Identifying a crystal of specified band gap among crystals that contain tin

Which of 16 crystals that contain tin has a band gap of 0.78 eV, to within 0.10 eV? To answer this, candidates are calculated one after another with G0W0@LDA in ABINIT 10.8.3. All structures were first relaxed using PBEsol, and the present calculations were performed on these relaxed structures.

The candidates are listed below together with their mean atomic mass, which is known beforehand.

| candidate | structure | mean atomic mass (u) |
|---|---|---|
| SnO2 | P4_2/mnm | 50 |
| CaSnO3 | cubic perovskite | 41 |
| SrGaSnH | P3m1 | 69 |
| HfSnO4 | P-4m2 | 60 |
| SrSnO3 | cubic perovskite | 51 |
| TiSnO4 | Cmmm | 38 |
| SnSiO4 | Cmmm | 35 |
| NaSnN | P6_3mc | 52 |
| CsSnCl3 | cubic perovskite | 72 |
| ZrSnO4 | Cmmm | 46 |
| ZrNiSn | half-Heusler | 90 |
| SnNF | half-Heusler | 51 |
| SiSn | zinc blende | 73 |
| SnC | zinc blende | 65 |
| SnSiO4 | I-4 | 35 |
| HfNiSn | half-Heusler | 119 |

Among crystals that contain tin, a higher mean atomic mass has in earlier results mostly gone with a smaller band gap, and the selection is guided accordingly.

The first calculation, for SnO2, gives 2.73 eV. This is too high, so a crystal with a higher mean atomic mass is taken next. The choice is SiSn, with a mean atomic mass of 73 u, and it gives 0.96 eV. The value is above the target. A higher mean atomic mass is therefore sought, and ZrNiSn (90 u) is calculated next, giving 0.89 eV. The last two results, joined by a straight line, point to a mean atomic mass of about 117 u. Calculation for the nearest remaining candidate, HfNiSn with 119 u, returns 0.76 eV. It is thus the crystal that was sought, and the search ends here.